Selection of a crystal by maximum zone-centre phonon frequency without LO shift from crystals that contain sodium

Target: a maximum zone-centre phonon frequency without LO shift of 301.29 cm⁻¹, within 60.00 cm⁻¹. Candidates: 10 crystals that contain sodium. Method: PET-OMat-S in UPET 0.3.1, one candidate per run. For each candidate, the mean atomic mass is known in advance. The table lists it.

<table>
<tr><th>candidate</th><th>structure</th><th>mean atomic mass (u)</th></tr>
<tr><td>Na4Cr4As3P</td><td>Pmm2</td><td>46</td></tr>
<tr><td>Na2PH2Cl</td><td>Pm</td><td>19</td></tr>
<tr><td>Na3Sb</td><td>P6_3/mmc</td><td>48</td></tr>
<tr><td>Na2CdSnSe4</td><td>C2/m</td><td>74</td></tr>
<tr><td>NaMgGa2Ge2</td><td>P3m1</td><td>55</td></tr>
<tr><td>Na3CuI4</td><td>R-3m</td><td>80</td></tr>
<tr><td>NaLi2CuS2</td><td>P-6m2</td><td>27</td></tr>
<tr><td>Na2SbH2Cl</td><td>Pm</td><td>34</td></tr>
<tr><td>Na2WO4</td><td>Cmcm</td><td>42</td></tr>
<tr><td>NaCuCl2</td><td>P4/mmm</td><td>39</td></tr>
</table>

The choice of the next candidate follows a trend from earlier results for crystals that contain sodium: where the mean atomic mass is higher, the maximum zone-centre phonon frequency without LO shift is mostly lower. Run 1: Na3Sb, with a maximum zone-centre phonon frequency without LO shift of 189.76 cm⁻¹. The value is too low. The candidate Na4Cr4As3P has a lower mean atomic mass, 46 u, and its result is 347.96 cm⁻¹. This crystal is the one sought, and the search stops after two runs.